# Films with (100) faces with a desired ionisation energy

HSE06 calculations in VASP, one candidate at a time, are used to find which of 15 films with (100) faces reaches an ionisation energy of 6.52 eV within 0.08 eV. Structures were relaxed beforehand with PBE. From earlier calculations, the candidates have the following band gaps:

```
candidate       crystal structure                    film  band gap (eV)
Al5AsP4(100)                  I-4                   8.8 Å            1.2
YScN2(100)                      –   8 Å, Y at the surface            0.8
Ga3Sb2As(100)                Imm2                   4.3 Å            1.8
Si3Ge2Sn(100)                Imm2         4.1 Å, H-capped            2.3
Al5AsP3N(100)                   –   8 Å, N at the surface            2.0
Pb5Te2Se3(100)               C2/m                  12.9 Å            1.1
Cu3I2Br(100)                 Imm2                   8.5 Å            2.9
Mg6SiGe2(100)                Immm                   9.1 Å            0.8
ZrO2(100)                P4_2/nmc                  12.7 Å            4.9
Al2AsP(100)                 P-4m2                   9.9 Å            1.5
Zr3Hf2O10(100)                  –  9 Å, Hf at the surface            4.5
Pb5Se4S(100)                 Immm                   8.7 Å            1.7
Si2PbC3(100)                 Imm2                   9.8 Å            1.0
MgZnTe2(100)               Pmn2_1                   8.9 Å            3.1
Al4GaP5(100)                I-4m2                   5.8 Å            1.1
```

Guided by earlier results, in which films with (100) faces with a larger band gap mostly show a higher ionisation energy, the search proceeds accordingly.

First, Al5AsP4(100) is calculated: 5.65 eV. Too low. A larger band gap is needed, so Cu3I2Br(100) (band gap 2.9 eV) is calculated, giving 5.79 eV. The value is too low. Zr3Hf2O10(100), with a larger band gap (4.5 eV), gives 6.14 eV. Since the value lies below the target, we turn to ZrO2(100), whose band gap is larger at 4.9 eV. It gives 6.57 eV. This is the crystal sought, found after four runs.